At which pressure does the transverse speed of sound of HfB2 (P6/mmm) reach 4.870 km/s, within 0.006 km/s? I answer this question with calculations using PBEsol in VASP 6.6.1. Calculations are available only at the following settings: 0, 2.5, 5 and 10 GPa.

The run at 0 GPa, with which I began, gives 4.744 km/s. I began at one end of the range of settings, and the result there was too low. All remaining candidates lie on the opposite side, so the second run uses 5 GPa. It gives 4.811 km/s. On a linear estimate from the last two runs, the target lies at about 9.4 GPa. The next run was therefore at 10 GPa, which is as close as the settings allow, and it gives 4.873 km/s. With this result inside the tolerance, no further runs are needed. The search took three runs.